Aim: find the biaxial strain in the (010) plane at which Cd4TeS3 (Amm2) has a density of 4.84 g/cm³, within 0.01 g/cm³. The runs use PET-OMat-S in UPET. We can run at 0, +1, +2 and +3 % and at no other settings.

A first calculation at 0 % comes out at 4.90 g/cm³. Current result too high. Physically, stretching a crystal usually lowers its density. That points towards +1 %, which returns 4.84 g/cm³. Inside the tolerance, so no further runs are needed. Two runs in all.